The target here is a strain normal to the plane of 0.400 % for ZrHf2Te3Se3 (P3m1), accepted within 0.040 %. Runs at different values of the biaxial strain in the (0001) plane are calculated with PBE+D3(BJ) in the unnamed code until one meets it. No run can be made at settings other than -1, -0.5, +0.5 and +1 %.

Starting at +0.5 %, the calculation returns -0.200 %. The next setting follows from the fact that a crystal that is stretched in a plane usually gets thinner across it. Since the value so far is too low, the run is made at -1 %, and the result is 0.406 %. That is close enough to the target of 0.400 %, and the search stops after two runs.